For WO3 (P4/ncc), we look for the thickness of a film with (100) faces that brings the electron affinity to 7.2 eV, within 0.1 eV. The runs are done with PBE in VASP 6.6.1. Runs can only be done at 5.3, 8, 10.7 and 13.4 Å. Nothing in between is available.

A first run at 8 Å gives a value of 6.7 eV. The value is below the target. To find the direction, a second run is made at 10.7 Å, giving 7.2 eV. This meets the tolerance, which ends the search after two runs.